The question is which of 11 crystals of four elements reaches a volume per atom of 13.55 Å³ within 0.80 Å³. Each candidate gets its own MACE-MPA-0 calculation in MACE.

I already have the mean atomic mass for all candidates, as follows.

| candidate | mean atomic mass (u) |
|---|---|
| Ti2WSi2Ge4 (C2) | 70 |
| LiTa2AgO6 (R32) | 57 |
| Bi4TeSO4 (Cmmm) | 106 |
| KNb2AlO6 (P4/mmm) | 35 |
| HfTi2MoO8 (Imm2) | 42 |
| Li3PdRu3O8 (R-3m) | 37 |
| AlIn4Sb3P2 (R3m) | 91 |
| Cd4SiGeO8 (I-4) | 48 |
| Sc2Zr2GaIn (P-6m2) | 76 |
| Ba6SiTeN2 (P-6m2) | 101 |
| NiPd2PtSi4 (P-1) | 72 |

For crystals of four elements, earlier results suggest that the volume per atom is mostly larger when the mean atomic mass is higher. I pick the next candidate with this in mind. The first run, on LiTa2AgO6, gives 11.80 Å³. Too low, so I move to a higher mean atomic mass and pick NiPd2PtSi4 (72 u). The result is 14.23 Å³. I stopped here, since this crystal fits the target of 13.55 Å³.